At what thickness of a film with (11-20) faces does the band gap of KClO3 (R3m) come to 5.72 eV, within 0.01 eV? To answer this, we carried out r2SCAN calculations with VASP 6.6.1. Runs could be performed only at 8.6, 11.4, 14.3 and 17.1 Å.

We started at 11.4 Å, which gives 5.88 eV. This is too high, and a single run does not show in which direction to move, so a second run was made at 14.3 Å. It gives 5.78 eV. The last step went in the right direction but not far enough, so the next run goes further, to 17.1 Å. It gives 5.73 eV. This is within the tolerance, so the search is complete.

For reference, every run discussed so far is collected in the following table in the order it was made.

\begin{tabular}{lr}
\hline
thickness (Å) & band gap (eV) \\
\hline
11.4 & 5.88 \\
14.3 & 5.78 \\
17.1 & 5.73 \\
\hline
\end{tabular}